It was to be found at which biaxial strain in the (001) plane the strain normal to the plane of TiPt3 (Cu3Au type) comes to -1.4 %, within 0.2 %. For this, calculations were run with PBEsol in VASP. Runs can only be carried out at the following settings: -2.4, -1.2, +1.2 and +2.4 %.

A first run was made at -1.2 % and gave 1.2 %. So far the value is too high. The next setting, +2.4 %, was picked on the side indicated by the fact that a crystal that is stretched in a plane usually gets thinner across it, and it gave -2.5 %. The last two runs, joined by a straight line, reach the target at about +1.3 %. The run at +1.2 %, the nearest available setting, gave -1.3 %. With this result the target of -1.4 % is reached within the tolerance, and the search was ended after three runs.